**Which of the crystals that contain palladium has the wanted Debye temperature**

The aim is to find, among 10 crystals that contain palladium, one with a Debye temperature of 403 K, within a tolerance of 7 K. The calculations use LDA in SIESTA and are done one candidate at a time.

For each candidate, the mean nearest-neighbour distance from earlier calculations is as follows.

```
candidate     structure  mean nearest-neighbour distance (Å)
Zn3Pd             P-6m2                                 2.59
ZnPd             P4/mmm                                 2.59
Pd2NCl            P-4m2                                 2.10
Li2AlPd           F-43m                                 2.59
Mg2Pd      antifluorite                                 2.68
PdIr3        Cu3Au type                                 2.70
PdTe          NiAs type                                 2.78
Au3Pd             P-6m2                                 2.80
CuPdO2             R-3m                                 1.93
Hf2CoPd         Heusler                                 2.74
```

For crystals that contain palladium, earlier results suggest that a larger mean nearest-neighbour distance usually comes with a lower Debye temperature, and the search follows this. Starting with Zn3Pd, we obtain 339 K. Too low. Moving to a smaller mean nearest-neighbour distance, the search takes Pd2NCl, at 2.10 Å, which returns 219 K. This did not go as the rule of thumb suggested: Pd2NCl is further from the target. The mean nearest-neighbour distance is only part of the picture, so we continue. Since the value falls short of the target, CuPdO2 was taken next because of its smaller mean nearest-neighbour distance of 1.93 Å. The result is 399 K. This crystal meets the target of 403 K, and the search stops after three runs.